For Al5InP6 (Cm), the aim is a mean nearest-neighbour distance of 2.380 Å, within 0.001 Å, and the quantity to be varied is the strain along [010] under uniaxial stress. The calculations were carried out at the PBE level in VASP 6.6.1. Calculations are, however, available only at -3, -2, -1 and 0 %, so the answer must be drawn from these settings alone.

A first calculation at 0 % produces 2.392 Å. It is known that stretching a crystal usually moves its atoms apart. As the result obtained so far is too high, the search moves accordingly to −2 %, where the value is 2.384 Å. On a linear estimate, the target should be met at approximately −3.0 %. The closest setting on offer is −3 %, and there the result is 2.380 Å. As this is within the tolerance of the target, the search is complete, having required three runs in all.

The runs described above are listed in the table below, in the order in which they were carried out.

```json
[
  {"strain (%)": 0, "mean nearest-neighbour distance (Å)": 2.392},
  {"strain (%)": -2, "mean nearest-neighbour distance (Å)": 2.384},
  {"strain (%)": -3, "mean nearest-neighbour distance (Å)": 2.380}
]
```